Among 12 crystals of space group Pm that contain nitrogen, the task is to identify a crystal whose minimum direct gap equals 2.0 eV within 0.1 eV. Each candidate in turn is calculated with r2SCAN in the unnamed plane-wave code. Structural relaxation had been carried out with PBE before the properties were calculated. For all candidates the mean atomic mass is available in advance, as shown below.

| candidate | mean atomic mass (u) |
|---|---|
| Ge5SnN8 | 42.42 |
| SiGe5N8 | 35.95 |
| HfSi5N8 | 30.78 |
| Si5PbN8 | 32.83 |
| ZnAl6SiN8 | 22.96 |
| Si5GeN8 | 23.22 |
| ZrSi2N4 | 29.06 |
| ZrSi5N8 | 24.55 |
| HfGe5N8 | 46.69 |
| ZrSi2Ge2SnN8 | 37.39 |
| Hf5GeN8 | 76.94 |
| Si2GeN4 | 26.40 |

Earlier results suggest a useful rule for crystals of space group Pm that contain nitrogen: where the mean atomic mass is higher, the minimum direct gap is mostly smaller. The search followed this rule in choosing candidates.

1. Starting with Si2GeN4, the calculated minimum direct gap is 4.1 eV.
2. With the result too high, HfGe5N8 is chosen next for its higher mean atomic mass of 46.69 u. It gives 2.0 eV.

With this result the search is complete: this crystal is the one that was looked for, and it took two runs to find it.